One at a time, 11 crystals that contain aluminium are calculated with SCAN in VASP until one has a formation energy of −3.436 eV/atom, within 0.100 eV/atom.

The table lists the mean nearest-neighbour distance of each candidate from earlier calculations.

```
candidate,structure,mean nearest-neighbour distance (Å)
Al2Co,antifluorite,2.4160
LaTiAlSnO6,F-43m,2.0636
NbAl5Rh4,P4/mmm,2.5821
SrAlGeH,P3m1,2.1165
Hf2Al3Pd,R-3m,2.7085
ZrAlNi2,P6_3/mmc,2.4916
LuAl3O6,R3,1.8932
Hf3Al2W3C4,P3m1,2.2700
AlAgTe2,I-42d,2.6674
AlInP2,R3m,2.4056
Y2AlGaN4,I-4,2.0104
```

The choice is guided by earlier results for crystals that contain aluminium: where the mean nearest-neighbour distance is larger, the formation energy is mostly higher as well.

The first result, for NbAl5Rh4, is −1.140 eV/atom. This is above the target. A candidate with a smaller mean nearest-neighbour distance should help, and Y2AlGaN4 has one, at 2.0104 Å. Its result is −1.352 eV/atom. This is more than the target, which points toward a smaller mean nearest-neighbour distance. LuAl3O6, with 1.8932 Å, gives −3.460 eV/atom. Being close enough to −3.436 eV/atom, this crystal ends the search.